Runs with PET-OMat-S in UPET 0.3.1 are used to find the biaxial strain in the (10-10) plane at which Sb (R-3m) reaches a mean nearest-neighbour distance of 2.937 Å. A deviation of up to 0.001 Å is accepted. We can run at -3, -2, -1 and 0 %. No other settings are possible.

The first run, at -1 %, gives 2.944 Å.

The value so far is too high. We know that stretching a crystal usually moves its atoms apart. This points to -2 % as the next setting. It gives 2.937 Å.

The tolerance is met, so the search ends. It took two runs in total.